Target density among crystals of space group R3m

The aim is to find a crystal among 9 crystals of space group R3m whose density is 4.1 g/cm³, accurate to 0.3 g/cm³. Candidates are run one at a time with PBE in GPAW. For every candidate, the mean atomic mass is known in advance and is listed below.

| candidate | mean atomic mass (u) |
|---|---|
| TaAlSiC | 62.01 |
| Hg3Pt2Sn | 185.11 |
| NaAgBrCl | 61.55 |
| Hf2NiPtSn2 | 141.36 |
| Si3GeC4 | 25.62 |
| TiTaSiC | 67.23 |
| Si3Sn | 50.74 |
| InAuSeS | 105.71 |
| SnPbBiP | 141.47 |

Previous results for crystals of space group R3m point to a trend: a higher mean atomic mass mostly comes with a higher density. The search follows this trend.

Starting with Hg3Pt2Sn, the result is 13.4 g/cm³. Too high, then, so we look for a lower mean atomic mass and pick Si3Sn (50.74 u). The result is 3.5 g/cm³. From a straight line through the last two results, the mean atomic mass we want is about 58.88 u. The nearest remaining candidate is NaAgBrCl (61.55 u), giving 4.2 g/cm³. This crystal is the one sought, which ends the search after three runs.